Solution: choosing one of the crystals of three elements by its longitudinal speed of sound

I want to find, among 11 crystals of three elements, one with a longitudinal speed of sound of 9.25 km/s within 0.20 km/s. Each candidate is calculated separately with SevenNet-l3i5+D3(BJ) in SevenNet. The table lists the mean atomic mass, which I already have for all candidates.

| candidate | structure | mean atomic mass (u) |
|---|---|---|
| ZrGeO4 | I4_1/amd | 38.0 |
| Al3InO6 | Cm | 29.2 |
| HfSi5N8 | R-3m | 30.8 |
| La5ScO9 | R3 | 58.9 |
| ZnCdSe2 | R3m | 83.9 |
| KTaO3 | cubic perovskite | 53.6 |
| Sr4Se3S | Pm-3m | 77.4 |
| GaInP2 | P3m1 | 61.6 |
| AlIn2Sb3 | P3m1 | 103.7 |
| Co4SiGe3 | R3 | 60.2 |
| ScAlO3 | R32 | 24.0 |

Among crystals of three elements, a higher mean atomic mass has mostly gone with a lower longitudinal speed of sound in earlier results, and this guides my choice.

1. For ZrGeO4, my first candidate, I obtain 7.64 km/s.
2. To bring the value up I need a lower mean atomic mass, so I calculate ScAlO3 (24.0 u) and find 9.27 km/s.

This crystal is the answer, and I need no further candidates.